Tuning the entropy at 298 K of TiH2 (I4/mmm) by share of Ti replaced by Hf

Target: an entropy at 298 K of 13.4 J/(K·mol of atoms) for TiH2 (I4/mmm), within 0.2 J/(K·mol of atoms). The setting varied is share of Ti replaced by Hf, and the entropy at 298 K is calculated with PBEsol using VASP. Only the following settings can be checked: 0, 25, 50, 75 and 100 %.

The first run, at 50 %, gives 11.3 J/(K·mol of atoms). Since the value is too low and the direction is not yet known, a second run was made at 25 %. It gives 10.2 J/(K·mol of atoms).

On a linear estimate the target lies at about 98 %. Running at the nearest available setting, 100 %, yields 13.5 J/(K·mol of atoms). With 13.5 J/(K·mol of atoms) at 100 %, the target is reached in three runs.